## Adjustment of pressure to reach a set mean nearest-neighbour distance for TaPtGe (P4/nmm)

The question was at which pressure the mean nearest-neighbour distance of TaPtGe (P4/nmm) would be 2.5554 Å, with a tolerance of 0.0020 Å. It was answered by runs with PET-MAD-S 1.6 in UPET. Calculations could be carried out only at 0, 2, 4 and 6 GPa.

Starting at 0 GPa, the calculation returned 2.5916 Å.

The value so far was too high. Since pressure usually brings the atoms closer together, the next run used 2 GPa, which gave 2.5788 Å.

A straight line through the last two runs reached the target at about 5.7 GPa. The nearest available setting, 6 GPa, gave 2.5565 Å.

With this value inside the tolerance, the search was complete after three runs.